This section determines the pressure that gives AlGa6Sb7 (Imm2) a mean nearest-neighbour distance of 2.65 Å, within 0.01 Å, from PBEsol calculations in VASP. The available settings are limited to 0, 1.5, 3 and 6 GPa.

The first run, at 3 GPa, gives 2.60 Å. The current value is too low. Since pressure usually brings the atoms closer together, the next run uses 0 GPa and gives 2.65 Å. The search therefore ends after two runs, since the result falls within the tolerance.